Target: a mean nearest-neighbour distance of 2.36 Å for ZrSO (P4/nmm), within 0.01 Å, set by biaxial strain in the (110) plane. Runs use r2SCAN in VASP. The accessible settings are limited to -3.6, -2.4, -1.2 and 0 %.

The first run, at 0 %, gives 2.38 Å.

Because stretching a crystal usually moves its atoms apart, a value that is too high calls for a move to -2.4 %. That setting gives 2.34 Å.

A linear estimate from the last two runs puts the target near -1.2 %. The closest setting available is -1.2 %, which gives 2.36 Å.

The result is within the tolerance, so the search stops here, after three runs.